# Minimum direct gap across crystals of space group I-4 that contain oxygen: finding a crystal with a set value

The task is to find, among 10 crystals of space group I-4 that contain oxygen, a crystal whose minimum direct gap is 3.00 eV within 0.20 eV. Each candidate is computed in turn with PBEsol in SIESTA 5.4.2. Here are the candidates together with their mean nearest-neighbour distance, taken from earlier calculations.

```
candidate  mean nearest-neighbour distance (Å)
AgSiBO4                                  1.628
SiGeSn2O8                                1.804
Hf2SiGeO8                                1.797
LiSnBO4                                  1.624
AgSnBO4                                  1.676
Zr2HfTiO8                                1.978
LiSiBO4                                  1.577
BNO4                                     1.408
AgGeBO4                                  1.648
BPO4                                     1.485
```

To guide the choice, we use a trend from earlier results for crystals of space group I-4 that contain oxygen: those with a larger mean nearest-neighbour distance mostly have a smaller minimum direct gap. For BPO4, the first candidate, the result is 7.91 eV. To bring the result down, the search picks a crystal with a larger mean nearest-neighbour distance: SiGeSn2O8 (1.804 Å). It gives 1.16 eV. The last two results, joined by a straight line, point to a mean nearest-neighbour distance of about 1.717 Å. Nearest among those left is AgSnBO4 (1.676 Å), which yields 0.90 eV. Against the rule of thumb, the result for AgSnBO4 moved away from the target, so mean nearest-neighbour distance is not all that counts. The search continues. To bring the value up, the next candidate has a smaller mean nearest-neighbour distance: LiSnBO4 (1.624 Å). It returns 2.95 eV. Here we have found the crystal in question, and no further run is needed.